### Screening of crystals that contain germanium for a set minimum direct gap

Here, 10 crystals that contain germanium are candidates, and the task is to find one whose minimum direct gap is 0.4 eV, within 0.1 eV. Minimum direct gap is calculated for each in turn with PBE in Elk 10.4.9. All calculations start from structures relaxed with PBEsol.

Each candidate's mean atomic mass is known beforehand and shown in the table below.

| candidate | structure | mean atomic mass (u) |
|---|---|---|
| Si7Ge | I-42m | 33.65 |
| HfGeO3 | cubic perovskite | 59.82 |
| RbGeI3 | cubic perovskite | 107.76 |
| HfTiGe2O6 | Fm-3m | 46.76 |
| ZrGeO3 | cubic perovskite | 42.37 |
| GeS | R3m | 52.34 |
| Si2GeC3 | I-4m2 | 27.47 |
| HfNiGe | half-Heusler | 103.27 |
| CsGeCl3 | R3m | 62.38 |
| TiGeO3 | cubic perovskite | 33.70 |

For crystals that contain germanium, earlier results indicate that the minimum direct gap is mostly smaller where the mean atomic mass is higher, which informs the choice of candidate. The search begins with HfNiGe, which gives 1.2 eV. Since the result is too high, RbGeI3 is chosen for its higher mean atomic mass (107.76 u). It gives 0.3 eV. The search is complete, since this crystal's result is within the tolerance.